### Tuning the band gap of Ge4TeSe2S (Pm) through the biaxial strain in the (001) plane

At which biaxial strain in the (001) plane does the band gap of Ge4TeSe2S (Pm) reach 1.603 eV, within 0.010 eV? Calculations with PBE0@PBE in GPAW 26.7.0 are used to find out. Prior to the calculations, each structure was relaxed using rVV10. Runs can be performed at -1.5, -1, -0.5 and 0 % and at no other settings.

Run one is made at 0 % and gives 1.838 eV. A value too high at the extreme setting leaves settings on one side only. Of these, -0.5 % comes next. Its result is 1.816 eV.

Since the last change fell short of the target, the search goes further, to -1 %. It yields 1.720 eV. A straight line through the last two runs reaches the target at about -1.61 %. The nearest available setting is -1.5 %, which gives 1.602 eV. With the target at 1.603 eV, the result falls within the tolerance. The search therefore stops.